Finding the right biaxial strain in the (001) plane for a chosen in-plane stress in ZrHfTi2Mo2N6 (Pm)

We look for the biaxial strain in the (001) plane that gives ZrHfTi2Mo2N6 (Pm) an in-plane stress of −9.225 GPa, within 0.900 GPa. Each run is a PBE calculation in VASP. Runs were possible at a fixed set of settings only. These were -2, -1, +1 and +2 %.

We start at +1 %. The result is 4.207 GPa. The search tries −1 % next and gets −4.405 GPa. The reason for this choice is simple. The value was too high, and more stretching needs more tensile stress. A straight line through the last two runs hits the target at about −2.1 %. The nearest available setting is −2 %. It gives −8.980 GPa. The target is reached, and the search ends after three runs.